# Finding the biaxial strain in the (0001) plane at which WSeS (P-6m2) reaches a target minimum direct gap

The biaxial strain in the (0001) plane is sought at which the minimum direct gap of WSeS (P-6m2) reaches 1.05 eV, within 0.02 eV. This is answered by calculations with GLLB-SC in GPAW. A separate method, r2SCAN+D3(BJ), was used earlier to relax the structures. Only the settings -1, -0.5, 0, +0.5 and +1 % are available for runs.

The starting point is -0.5 %. There, 1.27 eV is found.

The value is too high. Which way to go cannot be told from one run. A second run at -1 % gives 1.38 eV.

The last two runs are joined by a straight line. It meets the target at about +0.50 %. At +0.5 %, the nearest setting, 1.05 eV is found.

The result is close enough to 1.05 eV, and the search is complete.